**Crystals of two elements with a specified density**

The task is to find, among 15 crystals of two elements, one with a density within 0.50 g/cm³ of 5.87 g/cm³. Each candidate requires a separate PBEsol calculation in GPAW 26.7.0. Known mean atomic mass of the candidates:

```
candidate            mean atomic mass (u)
ScAu2 (I4/mmm)                        146
CdP2 (I4_122)                          58
RuSe2 (Pa-3)                           86
MoP (WC type)                          63
CoNi3 (Cu3Au type)                     59
CaLi2 (Imma)                           18
AuPd (Imma)                           152
Co2Cu (I4/mcm)                         60
NbCu2 (cubic Laves)                    73
CoOs (CsCl type)                      125
BSb (zinc blende)                      66
ZrTe (NiAs type)                      109
NbMo3 (Cmmm)                           95
MnSi (NiAs type)                       42
CdCu (P4mm)                            88
```

Among crystals of two elements, a higher mean atomic mass has in earlier results mostly gone with a higher density. The choice of candidates follows this rule. The first run, on CoNi3, yields 9.34 g/cm³. Too high. Next: CaLi2, with a lower mean atomic mass (18 u). Result: 1.09 g/cm³. A straight line through the last two results puts the target at a mean atomic mass of about 42 u. Of the crystals left, MnSi comes nearest, with 42 u, and gives 6.09 g/cm³. This crystal is the one sought, and the search ends after three runs.